### Looking through crystals that contain hafnium for a set mean nearest-neighbour distance

The task is to find, among 8 crystals that contain hafnium, one with a mean nearest-neighbour distance of 2.0977 Å, give or take 0.0200 Å. Each candidate is calculated in turn with PBE in CP2K. For every candidate, the mean atomic mass is already known:

```
candidate   structure  mean atomic mass (u)
KYHf2Se6         Amm2                 95.88
HfSnO4         P2_1/c                 60.20
ZrHf3SiCN2         P1                 86.85
HfTaN2           Pmmn                 96.86
HfTi3O8          Cmmm                 37.51
HfNb2MoN4        Pmm2                 64.53
ZrHf3Si4           Pm                 92.38
HfIn3N4         Pm-3m                 72.37
```

Past calculations on crystals that contain hafnium point to a trend. A higher mean atomic mass mostly comes with a larger mean nearest-neighbour distance. This guides the choice of candidates. The search opens with KYHf2Se6. Its mean nearest-neighbour distance is 2.7204 Å. The result is too high. The next pick is HfTi3O8, with a lower mean atomic mass of 37.51 u. It returns 1.9748 Å. This is below the target. A candidate with a higher mean atomic mass should help, and HfNb2MoN4 has one, at 64.53 u. Its result is 2.2044 Å. That is too high, so the next candidate should have a lower mean atomic mass. The choice is HfSnO4, whose mean atomic mass is 60.20 u. It gives 2.0870 Å. That result is close enough to the target of 2.0977 Å. The search ends with this crystal.